**Picking a candidate from crystals of space group P3m1 that contain oxygen by density**

This memo tracks a search through 14 crystals of space group P3m1 that contain oxygen for a density of 6.63 g/cm³, within 0.20 g/cm³. Each candidate is run separately with PBEsol in VASP 6.6.1. Here is the known mean atomic mass for every candidate.

```
candidate  mean atomic mass (u)
SiGe2PbO8                  42.4
Li4S3O                     17.5
Cd3SnO4                    65.0
Mg2ZnCdO4                  36.3
ZrSi2GeO8                  29.0
LaGdO3                     68.8
YGaO3                      41.3
InAgTeO                    91.6
ZnGeO2                     42.5
MgCdSn2O4                  54.8
CeYO3                      55.4
K3NaTeSO8                  30.6
CdCu2O3                    47.9
LaGd2YO6                   63.8
```

Within crystals of space group P3m1 that contain oxygen, the density is mostly higher when the mean atomic mass is higher, based on earlier results. We lean on that here.

1. We start with LaGd2YO6. Its density is 7.45 g/cm³.
2. Since the value is too high, we try MgCdSn2O4, which has a lower mean atomic mass of 54.8 u. Result: 5.61 g/cm³.
3. A straight line through the last two results puts the target at a mean atomic mass of about 59.8 u. Of the crystals left, CeYO3 comes nearest, at 55.4 u, and it gives 6.53 g/cm³.

So this is the one, and the search ends here.